# The formation energy of crystals of four elements: a screening for a target value

The question is which of 10 crystals of four elements has a formation energy of −0.6424 eV/atom, to within 0.1000 eV/atom. Candidates are calculated one after the other with SevenNet-l3i5+D3(BJ) in SevenNet.

Previous calculations have determined the volume per atom of all candidates. The table gives these results.

```json
[
  {"candidate": "ScZr2TaO8 (I-4)", "volume per atom (Å³)": 11.236},
  {"candidate": "AlSbTeSe2 (R3m)", "volume per atom (Å³)": 24.893},
  {"candidate": "LaScAl2O6 (I-42m)", "volume per atom (Å³)": 10.162},
  {"candidate": "HfZn2PbO6 (R3)", "volume per atom (Å³)": 12.080},
  {"candidate": "ZnAlTlO4 (R3m)", "volume per atom (Å³)": 12.025},
  {"candidate": "CuBiSCl2 (Cmcm)", "volume per atom (Å³)": 21.054},
  {"candidate": "MgZnCdO3 (P2_1/m)", "volume per atom (Å³)": 10.844},
  {"candidate": "LiBiSCl2 (Cmcm)", "volume per atom (Å³)": 21.297},
  {"candidate": "LaScNb2O8 (I-4)", "volume per atom (Å³)": 12.632},
  {"candidate": "LaSc2AlO6 (R3)", "volume per atom (Å³)": 11.559}
]
```

Earlier work on crystals of four elements links the volume per atom to the formation energy. Where the volume per atom is larger, the formation energy is mostly higher as well. This guides the selection.

For the first candidate, ZnAlTlO4, the formation energy is −1.7291 eV/atom. This result is too low. A crystal with a larger volume per atom is taken next. This is CuBiSCl2, with a volume per atom of 21.054 Å³, and it gives −0.7030 eV/atom. This is the crystal that was looked for. No further candidate needs to be examined.